For Sr2SnPbO6 (C2/m), I searched for the biaxial strain in the (001) plane that gives a band gap of 0.76 eV within 0.01 eV, using PBE in VASP. Only 0, +1.5, +3 and +4.5 % can be run, and nothing in between.

At 0 % the result is 0.85 eV.

Too high at the extreme setting means the remaining settings are all on one side. The next run uses +1.5 % and returns 0.76 eV. That is close enough to 0.76 eV to be within the tolerance, so no further runs are needed.